The aim of this part was to find the strain along [001] under uniaxial stress at which the minimum direct gap of Pb2TeSe (P4mm) reached 0.253 eV, within 0.010 eV. To answer this, calculations were run with PBEsol in GPAW. The only settings at which runs could be carried out were -1, -0.5, 0, +0.5 and +1 %.

The search began at 0 %, with a result of 0.359 eV.

The value was above the target. Since one run could not show the direction, a second run was made at -1 %, which gave 0.255 eV.

This met the target of 0.253 eV within the tolerance, so the search was complete.